### Solving for the strain along [110] under uniaxial stress at which K2SnCl6 (Fm-3m) reaches a target band gap

The target is a band gap of 2.329 eV for K2SnCl6 (Fm-3m), within 0.004 eV. The setting to vary is the strain along [110] under uniaxial stress. Each run uses PBEsol in VASP. Only the following settings can be computed: -2.25, -1.5, -0.75 and 0 %.

The first run is at 0 %. It gives 2.353 eV.

An extreme setting was tried first. The value there is too high. Only one direction is left open. Setting −1.5 % is run next. It yields 2.297 eV.

Draw a straight line through the last two points. It meets the target near −0.64 %. At −0.75 %, the closest setting, we get 2.327 eV.

The target of 2.329 eV is met within the tolerance. The search stops here.

The table lists every run described above, in the order in which it was made.

| strain (%) | band gap (eV) |
|---|---|
| 0 | 2.353 |
| −1.5 | 2.297 |
| −0.75 | 2.327 |